CdSnO3 (C2/m): finding the right biaxial strain in the (100) plane for a target volume per atom

Here's the question. At what biaxial strain in the (100) plane does the volume per atom of CdSnO3 (C2/m) reach 13.997 Å³, within 0.020 Å³? We answer it with PBEsol calculations in VASP 6.6.1. The choices are 0, +0.8, +1.6 and +2.4 %. Those are the only settings we can run.

Let's begin at 0 %. We get 13.716 Å³. The last value was too low. We know stretching a crystal usually gives it more volume. That tells us the side to search. +1.6 % is next, and it gives 14.004 Å³. This one is within the tolerance. So we are finished. It took two runs.